**BaSr2Nb3O9 (P4/mmm): density as a function of biaxial strain in the (001) plane**

This entry seeks the biaxial strain in the (001) plane at which BaSr2Nb3O9 (P4/mmm) has a density of 6.306 g/cm³. A deviation of 0.010 g/cm³ is accepted. The runs use PBEsol in VASP. Only the settings -2.25, -1.5, -0.75 and 0 % are available for runs.

The first run, at 0 %, gives 6.175 g/cm³.

The value so far is too low. It is known that stretching a crystal usually lowers its density. The next setting is chosen on the side this points to. That setting is -0.75 %. It gives 6.238 g/cm³.

The last two runs define a straight line. It meets the target at about -1.56 %. At -1.5 %, the nearest setting, the value is 6.303 g/cm³.

This lies within the tolerance, and the search ends.